## Matching a required elastic constant C12 within crystals that contain lithium

Which of 8 crystals that contain lithium has an elastic constant C12 of 61.6 GPa within 2.0 GPa? Candidates are calculated one at a time with PBEsol in the unnamed code.

Candidate volumes per atom from earlier calculations are tabulated below.

```
candidate   structure  volume per atom (Å³)
LiTaSe3           R3c                21.324
Li7NbO6            R3                 9.134
LiGaS2          I-42d                19.711
LiYO2        P6_3/mmc                14.806
Li2AuP       P6_3/mmc                14.978
LiGa2        fluorite                16.797
Li5HfAs2N      P4/mmm                14.635
LiFe3      Cu3Au type                10.592
```

For crystals that contain lithium, earlier results show that those with a larger volume per atom mostly have a lower elastic constant C12. The next candidate is chosen on this basis.

The first candidate is LiFe3, with an elastic constant C12 of 133.7 GPa. To bring the value down, a crystal with a larger volume per atom is taken: LiGaS2, at 19.711 Å³. Its result is 30.6 GPa. From a straight line through the two latest results, the target corresponds to a volume per atom of about 16.969 Å³. The next candidate is LiGa2, at 16.797 Å³, with a result of 36.9 GPa. To raise the value, a crystal with a smaller volume per atom is taken: LiYO2, at 14.806 Å³. Its result is 62.7 GPa. This crystal satisfies the requirement, so no further candidates are checked. Total: four runs.